Among 14 crystals that contain scandium, a crystal with an elastic constant C33 of 253.54 GPa (tolerance 8.00 GPa) is sought. Each candidate is calculated separately with PET-MAD-S 1.6 in UPET 0.3.1.

The volume per atom of each candidate, known from earlier calculations, is listed below.

\begin{tabular}{lr}
\hline
candidate & volume per atom (Å³) \\
\hline
Sc2AlGaSb4 (P4/mmm) & 25.118 \\
Lu2ScCd9 (P-3m1) & 22.237 \\
ScAlGa2N4 (P-42m) & 11.878 \\
YScGaN3 (P3m1) & 11.713 \\
Sc2PCl3 (P4/mmm) & 22.865 \\
ScAl8Cu4 (I4/mmm) & 14.519 \\
ScBSe3 (R-3c) & 22.485 \\
ScAlIn2N4 (I-42m) & 13.897 \\
Sc5AlN6 (P31m) & 12.789 \\
KBa6Sc (P-6m2) & 55.580 \\
ScInN2 (P-4m2) & 15.111 \\
Li3ScCl4F2 (I4/mmm) & 25.129 \\
ScAlIn4As6 (P3m1) & 27.479 \\
LiSc2Ga2 (P4/mbm) & 19.419 \\
\hline
\end{tabular}

Selection rule, valid for crystals that contain scandium: a larger volume per atom mostly indicates a lower elastic constant C33, according to earlier results. For Sc2AlGaSb4, the first crystal calculated, the elastic constant C33 comes out as 134.47 GPa. Below target. Selecting a smaller volume per atom: ScAlGa2N4, volume per atom 11.878 Å³, result 243.14 GPa. Since the value falls short of the target, the search moves to a smaller volume per atom. YScGaN3, at 11.713 Å³, gives 376.02 GPa. Outcome: no match. Expected range of volume per atom, derived from the results so far and the search rule: 11.713 Å³ to 11.878 Å³. Untried candidates within this range: none. Closest computed value: 243.14 GPa, for ScAlGa2N4. Runs performed: three runs.